CrPt3 (Cu3Au type): finding the share of Pt replaced by Pd that gives the wanted density of states near the Fermi level

We look for the share of Pt replaced by Pd at which the density of states near the Fermi level of CrPt3 (Cu3Au type) reaches 1.079 states/eV per atom, within 0.006 states/eV per atom, and answer this with LDA calculations in the unnamed plane-wave code. We restrict the search to 0, 33.3, 50, 83.3 and 100 %, since the setup allows runs at these settings only.

We begin with a run at 0 %, which gives 1.063 states/eV per atom.

At the outermost setting the first run gives a value that is too low. The remaining candidates all lie on one side, and the next run, with 50 %, gives 1.096 states/eV per atom.

A linear estimate from the last two runs puts the target near 24 %. We run the nearest available setting, 33.3 %, and get 1.091 states/eV per atom.

Neither 0 % nor 33.3 % reaches the tolerance, although 1.079 states/eV per atom lies between their results. The search therefore stops with 33.3 % as the nearest setting, giving 1.091 states/eV per atom, and estimates by a straight line that the target falls at about 19 %.